To find which of 10 crystals that contain hafnium reaches a Debye temperature of 465.89 K (within 10.00 K), I ran SevenNet-l3i5 in SevenNet 0.13.0 on one candidate after another.

I collected the volume per atom of the candidates from earlier calculations in this table:

| candidate | structure | volume per atom (Å³) |
|---|---|---|
| HfGeO4 | I4_1/amd | 11.823 |
| HfCu2HgS4 | I-42m | 21.749 |
| Zr2HfNbN4 | I-4m2 | 11.793 |
| MgHfAs2 | I-42d | 28.053 |
| ZrHfTi2VN5 | Imm2 | 10.489 |
| BaHf2PbO6 | P4/mmm | 14.607 |
| Ca2HfTeO6 | C2/m | 13.661 |
| HfTaNbC3 | I4mm | 11.758 |
| Hf3Ta3C2N | P3 | 15.029 |
| HfMoSiC | R3m | 14.371 |

For crystals that contain hafnium, earlier results show that those with a larger volume per atom mostly have a lower Debye temperature, so I used that to guide the choice.

1. The first run, on Hf3Ta3C2N, gives 310.60 K.
2. That is too low. The next candidate has a smaller volume per atom. It is ZrHfTi2VN5, at 10.489 Å³, and it gives 582.74 K.
3. The straight line through the last two points hits the target around a volume per atom of 12.438 Å³. HfGeO4 is closest among the rest, with 11.823 Å³, and gives 504.28 K.
4. This is too high, so a crystal with a larger volume per atom is next: HfMoSiC, with 14.371 Å³. It gives 380.26 K.
5. The value is too low, so Ca2HfTeO6 is tried next for its smaller volume per atom of 13.661 Å³. It gives 462.15 K.

This is the one, and the search ends here.